Goal: find the pressure at which the lattice parameter b of CoNi2RuSi8 (P2/m) reaches 3.811 Å, within 0.003 Å. Calculations with PBE in CP2K. The available settings are 0, 2.5, 5 and 7.5 GPa, and no others can be run.

The starting run, at 7.5 GPa, yields 3.774 Å. As pressure usually shortens the lattice parameters, a value that is too low calls for a step toward 2.5 GPa. That run gives 3.813 Å. That meets the target of 3.811 Å within tolerance. Search closed after two runs.